### Looking among crystals with the spinel structure for one with a given elastic constant C44

The aim is to find, among 11 crystals with the spinel structure, a crystal whose elastic constant C44 is 23 GPa to within 1 GPa. Each candidate is calculated in turn with MACE-MPA-0 using MACE.

The candidates and their mean nearest-neighbour distances, as obtained in earlier calculations, are as follows:

\begin{tabular}{lr}
\hline
candidate & mean nearest-neighbour distance (Å) \\
\hline
Lu2ZnS4 & 2.48 \\
FeNi2Te4 & 2.49 \\
TiCu2O4 & 1.93 \\
Ge2SiN4 & 1.86 \\
In2CuO4 & 2.10 \\
Co2CuTe4 & 2.56 \\
PdRh2O4 & 2.08 \\
Cd2SnO4 & 2.10 \\
Ti2CoO4 & 2.00 \\
CaLu2S4 & 2.69 \\
Lu2HgS4 & 2.64 \\
\hline
\end{tabular}

Earlier results for crystals with the spinel structure show that those with a larger mean nearest-neighbour distance mostly have a lower elastic constant C44, which helps guide the choice of the next candidate. First up is Ti2CoO4, with a result of 47 GPa. The result is too high, so a crystal whose mean nearest-neighbour distance is larger comes next. That is In2CuO4 (2.10 Å), which gives 51 GPa. This is a step away from the target for In2CuO4, which the rule of thumb did not predict, so the mean nearest-neighbour distance is not the whole story. The search continues with the remaining candidates. Being too high, this calls for a candidate with a mean nearest-neighbour distance that is larger. Lu2ZnS4, at 2.48 Å, gives 35 GPa. As the result lies above the target, the search continues with Co2CuTe4, where the mean nearest-neighbour distance is larger at 2.56 Å, and obtains 30 GPa. Drawing a straight line through the two most recent results suggests a mean nearest-neighbour distance near 2.67 Å, so the next candidate is CaLu2S4, with 2.69 Å, which yields 23 GPa. This crystal fits the requirement, so no further candidates need to be checked.